**Searching among films that contain cadmium for a target ionisation energy**

To find a crystal with an ionisation energy of 7.5 eV, within 0.1 eV, among 11 films that contain cadmium, the candidates are calculated successively with r2SCAN in the unnamed code.

Earlier calculations provide the band gap for every candidate, as given in the following table.

| candidate | crystal structure | film | band gap (eV) |
|---|---|---|---|
| MgCd4Te4S(010) | Cm | 4.6 Å | 2.595 |
| CdSnO3(11-20) | R-3 | 11.0 Å | 1.613 |
| CdS(10-10) | wurtzite | 14.6 Å | 1.790 |
| K2ZnCdBi2(11-20) | P-6m2 | 9.6 Å | 0.869 |
| Ga4CdBi4S(010) | R3m | 8.9 Å | 0.746 |
| MgCd2O3(11-20) | P3m1 | 5.2 Å | 1.558 |
| Cd6TeS5(100) | C2 | 6.3 Å | 1.899 |
| Cd2Ge2As3N(110) | – | 8 Å, N at the surface | 0.779 |
| MgZn2Cd3O6(10-10) | P31m | 15.2 Å | 1.140 |
| Cd3Br2F4(111) | – | 10 Å, Br at the surface | 2.685 |
| Cd4HgTe4Se(100) | Imm2 | 9.1 Å | 1.592 |

Previous results for films that contain cadmium indicate that the ionisation energy is mostly higher where the band gap is larger. This relation informs the selection. The search begins with Cd4HgTe4Se(100), whose ionisation energy is calculated to be 5.6 eV. This result is too low, so a crystal with a larger band gap is taken next: Cd3Br2F4(111), with a band gap of 2.685 eV. It gives 7.5 eV. This crystal is therefore the one sought, and the search ends.